We search 11 crystals that contain sodium for one with a minimum direct gap of 2.171 eV to within 0.100 eV. Candidates are calculated one after another using HSEsol in VASP. The crystal structures had been relaxed with PBE before these calculations.

The mean atomic mass of each candidate is already known and is listed below.

\begin{tabular}{lrr}
\hline
candidate & structure & mean atomic mass (u) \\
\hline
Na2SnI3Br3 & Fmm2 & 87.2 \\
Na4TaSbAs4 & I222 & 69.4 \\
NaS & P-62m & 27.5 \\
Na2TiF6 & P-3m1 & 23.1 \\
Na2SnPbI6 & P4/m & 113.3 \\
NaBiO2 & P6\_3/mmc & 66.0 \\
NaTeH6O6F & R3 & 18.1 \\
NaCuO2 & C2/m & 29.6 \\
NaLaZr2O6 & Cmmm & 44.0 \\
Na2Bi2SO3 & Imm2 & 68.0 \\
NaYbS2 & R-3m & 65.0 \\
\hline
\end{tabular}

In crystals that contain sodium, as earlier results show, those with a higher mean atomic mass mostly have a smaller minimum direct gap. The search is directed accordingly.

Starting with NaLaZr2O6, we obtain a minimum direct gap of 4.443 eV. The value exceeds the target, so we turn to a higher mean atomic mass and calculate Na4TaSbAs4 (69.4 u), which yields 1.741 eV. A linear estimate from the last two results places the target near a mean atomic mass of 65.4 u. The closest remaining candidate is NaYbS2 (65.0 u), which yields 4.241 eV. The result lies above the target. Moving to a higher mean atomic mass, we calculate Na2Bi2SO3 (mean atomic mass 68.0 u) and find 2.144 eV. No further crystals need to be examined, since this one meets the target within the tolerance.